Among 12 crystals that contain magnesium, we search for one with a band gap of 0.7 eV within 0.1 eV, calculating each candidate separately with vdW-DF in SIESTA. Before these calculations, all structures were relaxed with a different method, PBE.

We start from the mean atomic mass, which is known for all candidates:

```
candidate,mean atomic mass (u)
MgCdSn2O6 (R3),47.0
Mg9ZnCd2O12 (C2/m),29.2
MgMnTe2 (Pmn2_1),83.6
Mg3ZnO4 (R-3m),25.3
Y4MgZnSe8 (F-43m),76.9
MgZn2CdSe4 (P-42m),72.9
MgHfCu2O4 (P-3m1),49.2
MgCdGe2O6 (R3),37.8
MgZn2CdSe2S2 (P-42m),61.2
Mg3Al2N4 (C2/c),20.3
MgCdW2O6 (R3),60.0
MgZnTe2 (Pmn2_1),86.2
```

For crystals that contain magnesium, a higher mean atomic mass mostly goes with a smaller band gap, as earlier results show. We use this to choose.

A first calculation on MgCdGe2O6 returns 2.3 eV. To bring the result down, the search picks a crystal with a higher mean atomic mass: Y4MgZnSe8 (76.9 u). It gives 0.9 eV. By a straight line through the two latest results, the target lies near a mean atomic mass of 82.5 u. Trying MgMnTe2 (83.6 u) gives 0.7 eV. This is the crystal we were looking for, so the search ends.